In this exercise we search among 13 crystals of three elements for one whose minimum direct gap is 2.721 eV within 0.070 eV. Each candidate is calculated in turn with HSE06 in VASP 6.6.1. We start from structures that had already been relaxed with rev-vdW-DF2. Each candidate is listed below together with its mean atomic mass, which is known beforehand.

```
candidate,mean atomic mass (u)
GaSBr (Pmmn),61
Ge4Se3S (Pm),70
Ge2Sb2S5 (P-3m1),61
GeBi2Se4 (R3m),115
GeSnO2 (Cm),56
Sn2AsBr (Pmn2_1),98
GeBi2Te4 (R-3m),143
WMo3S8 (Pmm2),61
WMo3Te8 (Pmm2),124
ZnCdSe2 (P-3m1),84
Sn6Se5S (Amm2),95
ZnHgSe2 (P-3m1),106
Ge2SeS (Pmc2_1),64
```

For crystals of three elements, earlier results indicate that mean atomic mass and minimum direct gap mostly run against each other. A higher mean atomic mass tends to mean a smaller value of minimum direct gap, and we let this steer the search. We start with WMo3S8, for which the calculation gives 2.038 eV. That falls short, so we pick a candidate with a lower mean atomic mass, namely GeSnO2 (56 u), which yields 2.694 eV. This is the crystal we were looking for, and it took two runs to find it.